## Matching a wanted density within a set of crystals that contain nitrogen

Which of 12 crystals that contain nitrogen has a density of 7.703 g/cm³, within 0.400 g/cm³? The density is calculated for one candidate at a time, with MS2 in VASP 6.6.1. The following table lists the candidates with their mean atomic mass, known beforehand.

| candidate | mean atomic mass (u) |
|---|---|
| TaNbN2 (P-6m2) | 75.5 |
| ZnSiN2 (R3m) | 30.4 |
| Al2B2PN3 (Pmm2) | 18.6 |
| HfTaWN3 (P3m1) | 97.6 |
| Si3Sn3N8 (Pm) | 39.5 |
| ScAl3N4 (P3m1) | 22.7 |
| CrN (I4/mmm) | 33.0 |
| Zr2SN (P4/mmm) | 57.1 |
| ZrHfN2 (P4/mmm) | 74.4 |
| YN (rock salt) | 51.5 |
| HfN (zinc blende) | 96.2 |
| TaW2MoN4 (Amm2) | 87.6 |

Among crystals that contain nitrogen, a higher mean atomic mass mostly goes with a higher density. This follows from earlier results and guides the search.

The search begins with Si3Sn3N8. Its density is 4.996 g/cm³. Since the value is too low, we move to a higher mean atomic mass. The candidate is Zr2SN (57.1 u), which gives 6.385 g/cm³. A straight line through the last two results puts the target at a mean atomic mass of about 73.8 u. Of the candidates left, ZrHfN2 comes nearest, with 74.4 u. It gives 10.604 g/cm³. This search closes without a result. The target is 7.703 g/cm³. The results so far place the wanted mean atomic mass between 57.1 u and 74.4 u. No untried candidate has a value there. The best result was 6.385 g/cm³, for Zr2SN.